### Finding a target ionisation energy among films that contain arsenic

Among 12 films that contain arsenic, one is sought with an ionisation energy of 5.24 eV, within 0.03 eV. Since each ionisation energy must be calculated with LDA in GPAW 26.7.0, the candidates are taken one by one. All structures were first relaxed with PBEsol, and the calculations were then performed on them. The following table gives the band gap of the candidates, as obtained in earlier calculations.

| candidate | crystal structure | film | band gap (eV) |
|---|---|---|---|
| Ga3InSb2AsP(010) | Cm | 4.2 Å | 1.323 |
| Ga4AsPN2(11-20) | – | 7 Å, P at the surface | 0.602 |
| Be5Sn5As4P6(110) | – | 10 Å, As at the surface | 0.202 |
| In2SbAs(010) | Cm | 6.7 Å | 0.228 |
| Al2BSbAs2(100) | Imm2 | 3.9 Å | 1.598 |
| Al4As3N(10-10) | – | 14 Å, N at the surface | 0.825 |
| Al4As3P(10-10) | – | 14 Å, P at the surface | 1.514 |
| AlGa2As2P(010) | Imm2 | 17.8 Å | 0.843 |
| Al3InAs4(010) | Cm | 8.2 Å | 1.133 |
| Ga4Sb2AsP(11-20) | – | 8 Å, P at the surface | 0.779 |
| In3Sb2As(100) | I-4m2 | 9.1 Å | 0.542 |
| Al2GaAs2P(11-20) | P3m1 | 4.0 Å | 1.826 |

In earlier results for films that contain arsenic, the band gap and the ionisation energy mostly rise together: a larger band gap goes with a higher ionisation energy. This is used to select the next candidate.

For In2SbAs(010), taken first, the result is 4.83 eV. The value is below the target, which points to a larger band gap. Accordingly, AlGa2As2P(010) (band gap 0.843 eV) is calculated and gives 5.24 eV. Since this is within the tolerance, this crystal is the one that was looked for.